## Search for a specified density in crystals of space group P6/mmm

Which of 11 crystals of space group P6/mmm has a density of 6.14 g/cm³, within 0.30 g/cm³? We answer this by calculating the density of one candidate after another with PBE in the unnamed code.

The mean atomic mass of each candidate is already known and is listed below.

| candidate | mean atomic mass (u) |
|---|---|
| ScPb2 | 153 |
| Sn3C2 | 76 |
| Hf2Br | 146 |
| MnSi4 | 33 |
| Mn2AlCu3 | 55 |
| SrRe3 | 162 |
| SbS3 | 54 |
| La3HfO | 122 |
| Pb3Se | 175 |
| Sn4Bi2O | 130 |
| Cu3Sb2 | 87 |

Earlier results for crystals of space group P6/mmm show that those with a higher mean atomic mass mostly have a higher density. This guides the choice of candidates.

The calculation begins with Cu3Sb2 and yields 6.64 g/cm³. The value is too high. We therefore turn to Sn3C2, whose mean atomic mass is lower at 76 u, and obtain 6.07 g/cm³. With a result matching 6.14 g/cm³, this crystal is the one sought, identified after two runs.